### A target band gap among crystals of space group R-3m that contain fluorine

Here we have 9 crystals of space group R-3m that contain fluorine, and we want the one whose band gap is 6.668 eV, give or take 0.200 eV. The band gap of each candidate gets calculated with LDA in VASP, one after the other.

So we start from what earlier calculations give for the formation energy of each candidate:

| candidate | formation energy (eV/atom) |
|---|---|
| RbLaF4 | -3.929 |
| NaPF4 | -2.267 |
| VOF | -2.659 |
| NaAsF4 | -2.419 |
| NaInF4 | -2.816 |
| La2CF | -1.583 |
| NaSbF4 | -2.634 |
| NaBiF4 | -2.714 |
| Y2CF | -1.733 |

Earlier results for crystals of space group R-3m that contain fluorine show that those with a higher formation energy mostly have a smaller band gap, so we use that to choose.

1. The search opens with NaInF4, with a band gap of 4.199 eV.
2. Below the target. Next is RbLaF4, whose formation energy is lower at -3.929 eV/atom, giving 6.596 eV.

So this is the crystal we were looking for.